The task is to find the pressure at which TiSi2 (Fddd) has a Drude plasma energy of 5.240 eV, within 0.006 eV. The calculations use PBEsol in Quantum ESPRESSO. Results can be obtained at 0, 2, 4 and 6 GPa only.

At 6 GPa, the first calculation gives 5.252 eV. The first run used a setting at one end of the range. Its value was too high. Only settings on one side remain. The next run uses 2 GPa. It gives 5.191 eV.

Since the target falls between the values at 2 GPa and 6 GPa, a run at 4 GPa follows. It gives 5.223 eV. The target 5.240 eV is bracketed by two neighbouring settings, 4 GPa and 6 GPa. Both results lie outside the tolerance. So no setting is found. The closest is 6 GPa, which gives 5.252 eV. Linear interpolation suggests about 5.2 GPa.